The density of Li2Te (antifluorite) is to be brought to 3.47 g/cm³ (tolerance 0.01 g/cm³) by varying the pressure. Each run uses PET-OMat-S in UPET. Settings that can be run are limited to 0, 0.5, 1 and 1.5 GPa.

The first calculation, at 0 GPa, yields 3.40 g/cm³. So far the value is too low. The next run uses 1 GPa, chosen because pressure raises the density. It gives 3.53 g/cm³. From a linear estimate through the last two points, the target lies at about 0.54 GPa. The nearest setting available is 0.5 GPa, which gives 3.47 g/cm³. The target was 3.47 g/cm³, and this result is within tolerance. Done.